The question is at which pressure the band gap of PaRbF6 (Cmme) reaches 4.600 eV, within 0.006 eV. This is answered by calculations with r2SCAN in VASP 6.6.1. All structures were relaxed with r2SCAN+D3(BJ) before these calculations were carried out. Only a fixed set of settings can be used for the runs, namely 0, 2.5, 5 and 7.5 GPa.

The first run, at 7.5 GPa, gives 4.476 eV.

A result that is too low at the edge of the range leaves only one direction open. Accordingly, 2.5 GPa was chosen next, giving 4.582 eV.

The change was in the right direction but too small, so the next run was made further on, at 0 GPa. This gives 4.599 eV.

With this, the tolerance is satisfied and the search was stopped.